Target: a uniaxial stress of 3.15 GPa ± 0.50 GPa for Si5GeN8 (Pm). The setting varied is strain along [100] under uniaxial stress, and each run is a PBE calculation in VASP. The available settings are limited to -1.6, -0.8, +0.8 and +1.6 %.

Starting at +1.6 %, the value obtained is 4.50 GPa.

The current value is too high, and more stretching needs more tensile stress. The search therefore continued with +0.8 %, which produced 2.22 GPa.

Neither +0.8 % nor +1.6 % gives a result within the tolerance, although 3.15 GPa lies between them. Of the two, +0.8 % is nearer, with 2.22 GPa. A linear estimate between the two results puts the target at about +1.13 %.